## Searching crystals of space group R-3m for a target Debye temperature

Which of the 14 crystals of space group R-3m reaches a Debye temperature of 103 K, within 20 K, follows from calculations with PET-OMat-S in UPET 0.3.1, run for one candidate at a time. The table below lists the volume per atom for each candidate, taken from earlier calculations.

```
candidate   volume per atom (Å³)
ZrMoN2                     11.02
CoCu4                      11.59
SrLi2Ga                    24.64
HfVGe2                     17.78
Cu3Ru                      12.51
Sc4GaN5                    11.19
Cu2AgPt                    14.38
AgAu4                      17.90
La2BiSb                    36.03
Li3PdRu3O8                 10.38
Al2Cu5Rh                   12.72
NbAlC2                     10.67
PtSn3Se8                   27.19
Hf3Si3N8                   10.97
```

Among crystals of space group R-3m, a larger volume per atom mostly goes with a lower Debye temperature, according to earlier results. The search uses this to choose candidates.

The search starts with Al2Cu5Rh, whose Debye temperature comes out at 293 K. Since the value lies above the target, the search picks AgAu4, whose volume per atom of 17.90 Å³ is larger. It gives 104 K. The crystal therefore fits the target, which ends the search.